Which pressure gives TiWO4 (Pmn2_1) a lattice parameter a of 2.8175 Å within 0.0010 Å? Calculations with PBEsol in VASP answer this. The accessible settings are limited to 0, 2, 4, 6 and 8 GPa.

Starting from 0 GPa gives 2.8376 Å. The current value is too high. It is known that pressure usually shortens the lattice parameters. Accordingly, 2 GPa comes next and yields 2.8303 Å.

A straight line through the last two runs reaches the target at about 5.5 GPa. The nearest available setting is 6 GPa, which gives 2.8171 Å. This meets the target within the tolerance, which ends the search.